We search among 8 crystals that contain zirconium for one whose density equals 6.940 g/cm³ to within 0.100 g/cm³. Each candidate is calculated in turn, using revPBE in SIESTA.

We already have the mean atomic mass for all candidates, and it is listed below.

| candidate | structure | mean atomic mass (u) |
|---|---|---|
| ZrV3Si2Ge2 | Pm | 55.69 |
| ZrTi3N4 | Cmmm | 36.36 |
| ZrHfGe2O8 | I-4 | 45.25 |
| ZrCu | R-3m | 77.39 |
| ZrTiN2 | R-3m | 41.78 |
| ZrNbN2 | P-6m2 | 53.04 |
| ZrSi2N4 | Pm | 29.06 |
| ZrZnCu2S4 | I-4 | 51.49 |

For crystals that contain zirconium, earlier results suggest that the mean atomic mass and the density tend to rise together: a higher mean atomic mass mostly comes with a higher density. This guides the choice of candidates.

1. For the first candidate, ZrNbN2, the density is found to be 7.608 g/cm³.
2. That result is too high, so a crystal with a lower mean atomic mass comes next: ZrHfGe2O8, whose mean atomic mass is 45.25 u. It gives 6.880 g/cm³.

This is within the tolerance around the target of 6.940 g/cm³, so the crystal sought has been found.